Here is our question. Which of 13 crystals that contain selenium has a density of 4.802 g/cm³, within 0.060 g/cm³? We calculate the density for one candidate at a time, using PBEsol in SIESTA 5.4.2.

Here are the candidates with their mean atomic mass. These values are known in advance.

| candidate | structure | mean atomic mass (u) |
|---|---|---|
| Mg2Cd3SeS4 | R3m | 59.31 |
| BaSe | rock salt | 108.15 |
| In2CdSeS3 | P1 | 73.89 |
| MgZnCdSe3 | P3m1 | 73.17 |
| Zn4TeSe3 | P-43m | 78.25 |
| SiSe2 | rutile | 62.01 |
| SrCu2PbSe4 | Ama2 | 92.22 |
| Ba3Te2Se | P-6m2 | 124.36 |
| ZnIn2Se4 | I-4 | 87.27 |
| MgHgSe10 | C2/m | 84.55 |
| Zn4TeSeS2 | R3m | 66.53 |
| NbCu3Se4 | P-43m | 74.93 |
| AuSbSe2 | R3m | 119.17 |

Earlier work on crystals that contain selenium gives us a hint. If the mean atomic mass is higher, the density is mostly higher as well. We follow this hint when choosing.

1. The first candidate is Ba3Te2Se. Its density comes out as 5.199 g/cm³.
2. The result is above what we want. We turn to AuSbSe2, which has a lower mean atomic mass of 119.17 u. Its calculation gives 8.611 g/cm³.
3. The result for AuSbSe2 moved away from the target. This goes against the rule of thumb. So the mean atomic mass is not all that counts. We continue the search. Since the value exceeded the target, the next candidate was chosen with a lower mean atomic mass. The calculation for Mg2Cd3SeS4 (59.31 u) yielded 3.964 g/cm³.
4. A linear estimate from the last two results places the target near a mean atomic mass of 70.10 u. The closest remaining candidate is MgZnCdSe3, at 73.17 u, giving 4.675 g/cm³.
5. By a straight line through the last two points, the target lies near 75.65 u in mean atomic mass. NbCu3Se4 (74.93 u) is nearest and gives 5.578 g/cm³.
6. The target is lower than this. We move to a crystal with a lower mean atomic mass. That is In2CdSeS3, at 73.89 u. The result is 4.792 g/cm³.

This crystal is the one we wanted. The search ends after six runs.